Search among crystals of space group I-42d for a given band gap

Among 14 crystals of space group I-42d, one with a band gap of 1.1 eV (within 0.2 eV) is sought. Candidates are calculated one after the other with r2SCAN+D3(BJ) in GPAW. All structures were relaxed with r2SCAN before these calculations were carried out. The mean atomic mass is already known for every candidate and is listed below.

```json
[
  {"candidate": "SiO2", "mean atomic mass (u)": 20.0},
  {"candidate": "LiAlS2", "mean atomic mass (u)": 24.5},
  {"candidate": "GeO2", "mean atomic mass (u)": 34.9},
  {"candidate": "AgGaS2", "mean atomic mass (u)": 60.4},
  {"candidate": "CO2", "mean atomic mass (u)": 14.7},
  {"candidate": "AlAuSe2", "mean atomic mass (u)": 95.5},
  {"candidate": "MgSiAs2", "mean atomic mass (u)": 50.6},
  {"candidate": "CdSiAs2", "mean atomic mass (u)": 72.6},
  {"candidate": "InAgSe2", "mean atomic mass (u)": 95.2},
  {"candidate": "AlAgS2", "mean atomic mass (u)": 49.7},
  {"candidate": "GaCuSe2", "mean atomic mass (u)": 72.8},
  {"candidate": "AlCuSe2", "mean atomic mass (u)": 62.1},
  {"candidate": "NaAlS2", "mean atomic mass (u)": 28.5},
  {"candidate": "TlCuSe2", "mean atomic mass (u)": 106.5}
]
```

Earlier results for crystals of space group I-42d indicate that those with a higher mean atomic mass mostly have a smaller band gap, and the choice was guided by this. The search begins with MgSiAs2. Its band gap comes out as 1.5 eV. As the result is above the target, AgGaS2 was chosen next for its higher mean atomic mass (60.4 u). This gives 1.6 eV. The rule of thumb fails for AgGaS2, whose result is further from the target. This shows that mean atomic mass is not the whole story, and the search continues. As the result is above the target, AlCuSe2 was chosen next for its higher mean atomic mass (62.1 u). This gives 1.5 eV. Too high a value is obtained, so the search moves to a higher mean atomic mass. CdSiAs2, at 72.6 u, gives 1.1 eV. The search therefore stops here, since this is the crystal that was sought.